For 10 crystals that contain nitrogen, the Young's modulus is computed candidate by candidate with PET-MAD-S 1.6 in UPET 0.3.1 until one reaches 365.65 GPa within 10.00 GPa.

Earlier calculations give the formation energy of each candidate:

| candidate | structure | formation energy (eV/atom) |
|---|---|---|
| Ga4InAs4N | R3m | -0.335 |
| Zr3CN | R-3 | -1.262 |
| HfTi5CN5 | Cm | -1.846 |
| Ti2MoCN2 | Imm2 | -1.235 |
| Sc3InN4 | R-3m | -1.650 |
| ZrWN2 | P-6 | -1.075 |
| GaInAsN | Pm | -0.112 |
| MgSn3C4N8 | R-3m | -0.034 |
| Zr5C2N3 | R-3m | -1.666 |
| Y3Al2InN6 | Cm | -1.345 |

Previous results for crystals that contain nitrogen establish a tendency for the Young's modulus to be lower where the formation energy is higher. The search makes use of this.

For GaInAsN, the first candidate, the calculated Young's modulus is 103.48 GPa.

The last value lies below the target. Moving to a lower formation energy, Y3Al2InN6 (-1.345 eV/atom) is calculated, and 150.64 GPa is obtained.

The value falls short of the target. Zr5C2N3, whose formation energy is lower at -1.666 eV/atom, is calculated next. It gives 371.02 GPa.

This is the crystal that was sought, and the search ends.